The aim was an elastic constant C12 of 28.25 GPa for Mg2Ge (antifluorite), within 0.80 GPa, by adjusting the pressure. All runs were PBEsol calculations in VASP 6.6.1. I should mention that I'm limited to 0, 1.5, 3 and 4.5 GPa, and runs at any other setting aren't possible.

At 4.5 GPa, the starting point, the result was 38.55 GPa. The first run used a setting at one end of the range, and its result was too high. That leaves only the settings on one side, so I tried 1.5 GPa next, which gave 28.71 GPa. That falls within the tolerance, so no further runs were needed.